The strain along [0001] under uniaxial stress at which the transverse strain of AlGa2In3N6 (P31m) reaches 0.884 % within 0.070 % is sought. It is determined by MACE-MPA-0 calculations with MACE 0.3.16. Calculations can be carried out only at -3, -1.5, +1.5 and +3 %.

Starting at +3 %, the result is -0.643 %. It is known that a crystal that is stretched in one direction usually shrinks across it. With the current value too low, -1.5 % was therefore chosen next, and 0.395 % was obtained. Linear estimation from the last two runs gives about -3.6 %. The run is made at -3 %, the closest available, with the result 0.845 %. With this, 0.884 % is matched within the tolerance after three runs, and the search is closed.

A complete list of the runs, in chronological order, is given below.

| strain (%) | transverse strain (%) |
|---|---|
| 3 | -0.643 |
| -1.5 | 0.395 |
| -3 | 0.845 |